**VNi2 (Immm): setting the density of states near the Fermi level by thickness of a film with (001) faces**

We want to know at what thickness of a film with (001) faces the density of states near the Fermi level of VNi2 (Immm) comes to 1.327 states/eV per atom, give or take 0.040 states/eV per atom. To find out, we run r2SCAN in VASP. Before running these calculations, we relaxed all structures with LDA. Runs can only be done at the following settings: 3.7, 7.4, 11.1 and 14.8 Å.

We start at 3.7 Å and get 1.906 states/eV per atom. The first run used the setting at one end of the range, and its result was already too high. That leaves only the settings on one side, so the next run uses 11.1 Å, which gives 1.123 states/eV per atom. With the target between the results at 3.7 Å and 11.1 Å, the next setting is 7.4 Å, which gives 1.330 states/eV per atom. That is close enough to 1.327 states/eV per atom, and the search ends after three runs.